At which biaxial strain in the (0001) plane does the minimum optical phonon frequency of LiBSe2 (P3m1) come to 47.1 cm⁻¹, within 2.0 cm⁻¹? This was determined from LDA calculations in VASP. Only the settings -1.5, 0, +1.5 and +3 % are accessible in the present set of runs.

A first calculation at 0 % results in 56.3 cm⁻¹. To establish a direction after this too-high value, we calculated at +1.5 %, obtaining 47.1 cm⁻¹. Since this result is within the tolerance, no further runs were needed. In total, the search took two runs.